### Finding the biaxial strain in the (0001) plane that gives EuGeN2 (P3m1) a chosen density

The density of EuGeN2 (P3m1) is to be brought to 6.56 g/cm³, within 0.01 g/cm³, by varying the biaxial strain in the (0001) plane. Each run is a PET-OMat-S calculation in UPET. The accessible settings are limited to -2, -1, 0, +1 and +2 %.

The search starts at 0 %, which gives 6.44 g/cm³.

−1 % is chosen next, because the value is too low and stretching a crystal usually lowers its density. It gives 6.50 g/cm³.

By a straight line through the last two points, the target lies at about −2.0 %. −2 % is nearest and gives 6.56 g/cm³.

That is within the tolerance. The search stops here, after three runs.